For MgSe (NiAs type), the share of Se replaced by S giving a static permittivity of 14.31 (within 0.02) is determined by a series of r2SCAN+D4 runs in the unnamed plane-wave code. No settings other than 0, 16.7, 66.7, 83.3 and 100 % were considered in the runs.

A first run at 66.7 % gives 13.63. The value is too low. Since one run does not show which way to go, a second run is made at 0 %, giving 14.30. The target is thus met within the tolerance after two runs.